For Li4NbO4 (I4/m), the strain along [100] under uniaxial stress was sought at which the mean nearest-neighbour distance equalled 1.925 Å to within 0.001 Å. All runs used PET-MAD-S 1.6 in UPET 0.3.1. No runs could be made outside the settings -3, -1.5, 0, +1.5 and +3 %.

The starting point was 0 %. The result was 1.923 Å. Because stretching a crystal usually moves its atoms apart, and because the value so far was too low, the search continued with +3 %. This run gave 1.927 Å. A straight line through the last two runs reached the target at about +1.5 %. The nearest available setting was +1.5 %, which gave 1.925 Å. The search ended at +1.5 %, where 1.925 Å met the target. It required three runs in all.

The runs described above are listed below in the order in which they were carried out.

| strain (%) | mean nearest-neighbour distance (Å) |
|---|---|
| 0 | 1.923 |
| 3 | 1.927 |
| 1.5 | 1.925 |